Among 12 crystals that contain lead, we look for one with a Young's modulus of 115 GPa within 10 GPa. GFN1-xTB calculations in tblite 0.8.0 handle one candidate after the other. Earlier calculations supply these values of the mean nearest-neighbour distance for the candidates:

| candidate | structure | mean nearest-neighbour distance (Å) |
|---|---|---|
| Ge3Sn4Pb | P3m1 | 2.65 |
| Si4GePbN8 | F-43m | 1.94 |
| ZnPb4Se5 | I4/mmm | 2.90 |
| Si4GePbN8 | R3m | 1.90 |
| Ge11Pb | P3m1 | 2.52 |
| Si4Ge6SnPb | C2 | 2.50 |
| Si3Ge3PbC | Pmm2 | 2.22 |
| Ge4PbC3 | P3m1 | 2.00 |
| Si5Sn2Pb | Cmm2 | 2.50 |
| Si2PbN4 | I-42d | 1.81 |
| Si3Ge2PbC2 | Cmm2 | 2.14 |
| Si3Ge3PbC | P3m1 | 2.28 |

This trend holds for crystals that contain lead in earlier results: as the mean nearest-neighbour distance gets larger, the Young's modulus mostly gets lower. It guides which candidate comes next.

The search begins with Si5Sn2Pb, which gives 58 GPa.

The result falls short of the target. We pick Si3Ge3PbC (P3m1), with a smaller mean nearest-neighbour distance of 2.28 Å, and obtain 96 GPa.

A linear estimate from the last two results places the target near a mean nearest-neighbour distance of 2.17 Å. The closest remaining candidate is Si3Ge2PbC2, at 2.14 Å, which yields 124 GPa.

That matches the target of 115 GPa within the tolerance, and the search ends after three runs.